# Finding a target ionisation energy among films with (010) faces

Out of 16 films with (010) faces, we want one whose ionisation energy comes to 4.72 eV, with a tolerance of 0.08 eV. The ionisation energy is computed with r2SCAN in GPAW 26.7.0, one candidate after another.

For each candidate, the band gap is known from previous calculations:

| candidate | crystal structure | film | band gap (eV) |
|---|---|---|---|
| HfO2(010) | Pca2_1 | 10.0 Å | 4.09 |
| BaSe2(010) | C2/c | 9.6 Å | 1.18 |
| Pb5Se2S3(010) | Immm | 9.2 Å | 1.14 |
| CuAgS(010) | Pnma | 7.9 Å | 1.80 |
| SiGe3(010) | Imm2 | 13.1 Å, H-capped | 0.71 |
| MgZn2Se3(010) | Imm2 | 12.2 Å | 2.56 |
| MgCd2Te2Se(010) | Cm | 9.0 Å | 2.25 |
| SiSn(010) | Imm2 | 7.4 Å, H-capped | 1.20 |
| B3SbAs2(010) | Imm2 | 10.5 Å | 0.21 |
| Al2InBi2As(010) | Cm | 8.9 Å | 0.98 |
| LuScAlN3(010) | Imm2 | 4.5 Å | 1.48 |
| PbF2(010) | Pnma | 9.6 Å | 4.68 |
| Al2GaBi3(010) | Imm2 | 20.2 Å | 0.28 |
| Ga2InAs3(010) | Cmc2_1 | 3.5 Å | 2.02 |
| Al4CO4(010) | Cmc2_1 | 8.6 Å | 0.90 |
| ZrHfO4(010) | Pmmn | 7.1 Å | 4.05 |

The choice is guided by what earlier results show for films with (010) faces: where the band gap is larger, the ionisation energy is mostly higher as well.

For ZrHfO4(010), the first crystal we try, the result is 6.13 eV. That is too high, so we move to a crystal with a smaller band gap: Ga2InAs3(010), at 2.02 eV. It gives 5.45 eV. We are above the target. The next crystal, Al2InBi2As(010), has a smaller band gap (0.98 eV) and gives 4.70 eV. We found it: Al2InBi2As(010) comes out at 4.70 eV, within tolerance, after three runs.